The band gap of crystals that contain bismuth: looking for a target value

The target is a band gap of 1.36 eV, within 0.05 eV, among 10 crystals that contain bismuth. Calculations with r2SCAN in VASP 6.6.1 were done for one candidate at a time.

The mean nearest-neighbour distance of each candidate is already known from earlier calculations and is listed in the table below.

| candidate | structure | mean nearest-neighbour distance (Å) |
|---|---|---|
| InCu2Au2Bi | I4mm | 2.70 |
| InAuBi | half-Heusler | 2.96 |
| SrBiO3 | C2/m | 2.22 |
| In2Au2Bi | P3m1 | 2.84 |
| NaZrTiBiO6 | Cm | 1.97 |
| Sr2RuBiO6 | Fm-3m | 2.18 |
| RbK2Bi | Heusler | 3.76 |
| Ca4InBi | P4mm | 3.25 |
| BiSbO4 | Cmmm | 2.05 |
| Ca3Ag3BiP2 | P-6 | 2.83 |

Among crystals that contain bismuth, previous results show that the band gap is mostly smaller where the mean nearest-neighbour distance is larger, so the choice was guided by the mean nearest-neighbour distance. The first candidate is SrBiO3, and its band gap comes out as 0.56 eV. As this is too low, a crystal with a smaller mean nearest-neighbour distance was needed, and NaZrTiBiO6, at 1.97 Å, gives 3.42 eV. A linear estimate based on the last two results suggests a mean nearest-neighbour distance of about 2.15 Å. Of the remaining crystals, Sr2RuBiO6 (2.18 Å) lies nearest to this, and its result is 0.36 eV. Based on a straight line through the last two results, the mean nearest-neighbour distance needed is about 2.11 Å. The closest remaining candidate is BiSbO4 (2.05 Å), giving 1.34 eV. This is within the tolerance, so this crystal is the one that was being looked for.